The band gap of Ba2ZrTiO6 (Fm-3m) depends on the pressure. Runs with G0W0@PBE in VASP 6.6.1 are used to find where it comes to 4.042 eV, within 0.020 eV. All calculations start from structures that had been relaxed with PBE. Runs can only be done at 0, 5, 10 and 20 GPa. Nothing in between is available.

The first run, at 10 GPa, gives 3.868 eV. This is too low, and a single run does not show which way to go. A second run at 0 GPa gives 3.720 eV.

The linear estimate from the last two runs puts the target near 21.8 GPa. We run at 20 GPa, the closest setting, and obtain 4.036 eV. This lies within the tolerance, and the search ends.